The question here is which of 10 crystals of space group P3m1 that contain carbon has a density of states near the Fermi level of 0.42 states/eV per atom, within 0.02 states/eV per atom. The density of states near the Fermi level is calculated with LDA in FLEUR, one candidate at a time. The crystal structures were relaxed beforehand with a different method, PBE.

For every candidate the mean atomic mass is already available, as shown in the following table.

<table>
<tr><th>candidate</th><th>mean atomic mass (u)</th></tr>
<tr><td>NbSiC2</td><td>36.3</td></tr>
<tr><td>ZnAl2GeC</td><td>40.8</td></tr>
<tr><td>TaSiC2</td><td>58.3</td></tr>
<tr><td>NbSi4C5</td><td>26.5</td></tr>
<tr><td>ZrMoCN</td><td>53.3</td></tr>
<tr><td>Al2GePbC</td><td>69.2</td></tr>
<tr><td>NbWCN</td><td>75.7</td></tr>
<tr><td>BaHg2TeC</td><td>135.6</td></tr>
<tr><td>ZrHf2C2N</td><td>81.0</td></tr>
<tr><td>ZrHf2BC2</td><td>80.5</td></tr>
</table>

For crystals of space group P3m1 that contain carbon, earlier results suggest that the mean atomic mass and the density of states near the Fermi level mostly move in opposite directions: a higher mean atomic mass tends to mean a lower density of states near the Fermi level. I chose the candidates with this in mind.

Starting with Al2GePbC, the result was 0.24 states/eV per atom.

Since the result is below the target, I moved to a lower mean atomic mass and took ZnAl2GeC (40.8 u), which gave 0.42 states/eV per atom.

That matches the target of 0.42 states/eV per atom within the tolerance, so this is the crystal I was looking for. It took two runs to find it.